The aim was a density of 2.101 g/cm³ for NaCl (rock salt), within 0.002 g/cm³, by adjusting the share of Na replaced by Li. All runs were r2SCAN calculations in GPAW 26.7.0. The set-up only allows runs at 0, 25, 50, 75 and 100 %, so I can't check any intermediate values.

Starting at 75 %, I obtained 2.106 g/cm³. Too high, then, though from one point there's no telling which way to go. I therefore did a second run at 25 %, which came out at 2.167 g/cm³.

Since the last step took the value further from the target, I switched to 100 %, on the other side, which gave 2.101 g/cm³. That falls within the tolerance, so no further runs were needed.